Our target is a density of 9.251 g/cm³ for HfTi2Pb3O9 (Cmmm), within 0.020 g/cm³. We vary the pressure and calculate each setting with r2SCAN in VASP. The answer has to come from a fixed set of settings, because runs are possible only at 0, 2, 4, 6 and 8 GPa.

We start with 0 GPa and obtain 8.955 g/cm³. The last value is too low, and pressure raises the density. So we step to 2 GPa, where the calculation returns 9.054 g/cm³.

We fit a straight line to the last two runs and read off about 6.0 GPa. The run at 6 GPa, nearest to that, gives 9.239 g/cm³. This result meets the target within the tolerance, and the search ends.

Here are all the runs from this section, in the order we carried them out.

| pressure (GPa) | density (g/cm³) |
|---|---|
| 0 | 8.955 |
| 2 | 9.054 |
| 6 | 9.239 |